Finding the strain along [110] under uniaxial stress at which ScZrNi3Ru3 (P-4m2) reaches a target volume per atom

Calculations with PBEsol in VASP 6.6.1 are used to find the strain along [110] under uniaxial stress that brings the volume per atom of ScZrNi3Ru3 (P-4m2) to 13.66 Å³, within 0.01 Å³. Calculations can be done at -0.8, 0, +0.8 and +1.6 % and at no other setting.

The first run, at +1.6 %, gives 13.73 Å³.

It is known that stretching a crystal usually gives it more volume. With the current value too high, the search continues at 0 %, which yields 13.66 Å³.

This agrees with 13.66 Å³ to within the tolerance, and the search is complete.